The question is which strain along [100] under uniaxial stress brings the mean nearest-neighbour distance of Sn5Se3S2 (R-3m) to 2.960 Å, within 0.001 Å. Each run uses PBE in VASP. Only the settings -3, -2, -1 and 0 % are available for runs.

The search starts at -3 % and gets 2.942 Å. The current value is too low. As stretching a crystal usually moves its atoms apart, the search steps to -2 % and obtains 2.951 Å. A straight line through the last two runs reaches the target at about -1.0 %. The nearest available setting, -1 %, gives 2.960 Å. That is close enough to 2.960 Å, within tolerance, so no further run is made.